**Tuning the longitudinal speed of sound of ScAl3O6 (R3) through the share of Al replaced by In**

At which share of Al replaced by In does ScAl3O6 (R3) attain a longitudinal speed of sound of 6.30 km/s within 0.20 km/s? I address this question with PBEsol in GPAW. The settings available to me were 0, 33.3, 66.7 and 100 %, and I have no results in between.

A first calculation at 0 % results in 9.80 km/s. I began at an extreme of the setting range and obtained a value above the target. That left settings on one side only, and I continued with 66.7 %, which yielded 7.12 km/s.

A straight line through the last two runs reaches the target at about 87 %. The nearest available setting is 100 %, which gives 6.36 km/s. This is close enough to 6.30 km/s to meet the tolerance, and I stopped there.